**Exercise: finding a target electron affinity among films with (11-20) faces**

Using VASP with PBE+D3(BJ), we calculate the electron affinity of 12 films with (11-20) faces, one at a time, looking for a value of 4.63 eV within 0.05 eV. The geometries come from an earlier relaxation with PBEsol. The following table gives the band gap for each candidate, as found in earlier calculations.

```
candidate,crystal structure,film,band gap (eV)
CdZnS2(11-20),P3m1,5.9 Å,2.4
GaInSbAs(11-20),R3m,8.6 Å,0.9
Zn3SeS2(11-20),P3m1,5.8 Å,2.3
BeGeAs2(11-20),R3m,7.6 Å,0.2
La2SO2(11-20),P-3m1,8.0 Å,2.6
Al2SbP(11-20),P3m1,6.1 Å,0.5
MgSnN2(11-20),R3m,6.8 Å,0.4
CuCl(11-20),wurtzite,5.6 Å,2.1
Mg2BrCl3(11-20),P-6m2,8.6 Å,3.2
SiGe2Sn(11-20),R3m,"8.2 Å, H-capped",1.0
MgZn2CdS4(11-20),P3m1,9.8 Å,2.5
Ga2PN(11-20),R3m,7.0 Å,1.0
```

Previous work on films with (11-20) faces shows that a larger band gap mostly comes with a smaller electron affinity, which gives us a sensible order in which to try the candidates.

1. The search begins with MgZn2CdS4(11-20), for which the result is 3.67 eV.
2. This is too low, so the next candidate should have a smaller band gap: SiGe2Sn(11-20), with 1.0 eV. It gives 3.49 eV.
3. The result for SiGe2Sn(11-20) moved away from the target, against the rule of thumb, so the band gap is not all that matters. The search continues. Since the value is too low, we try BeGeAs2(11-20), whose band gap is smaller at 0.2 eV. The result is 4.70 eV.
4. A linear estimate from the last two results suggests a band gap of about 0.2 eV. Among those left, MgSnN2(11-20) is nearest, with 0.4 eV. Its result is 4.64 eV.

That is within the tolerance, so the search ends here after four runs.